Finding the biaxial strain in its plane that gives TaMoS4 (single layer) a wanted mean nearest-neighbour distance

Question: at what biaxial strain in its plane is the mean nearest-neighbour distance of TaMoS4 (single layer) equal to 2.469 Å, within 0.003 Å? Method: PBE calculations with GPAW 26.7.0. Keep in mind that runs can be done at 0, +1.5, +3 and +4.5 % and nowhere in between.

We start at 0 % and get 2.437 Å.
The current value is too low. Since stretching a crystal usually moves its atoms apart, we choose +1.5 %, and the result is 2.449 Å.
Draw a straight line through the last two results: it hits the target near +4.0 %. The nearest setting we can use is +4.5 %, and it gives 2.474 Å.
Between +1.5 % and +4.5 % the result crosses the target. At +3 %, inside that range, it is 2.461 Å.
The target of 2.469 Å lies between the results for +3 % and +4.5 %, yet both miss the tolerance. We therefore report +4.5 %, the closer one, with 2.474 Å. Drawing a line between the two results, we would reach the target near +3.9 %.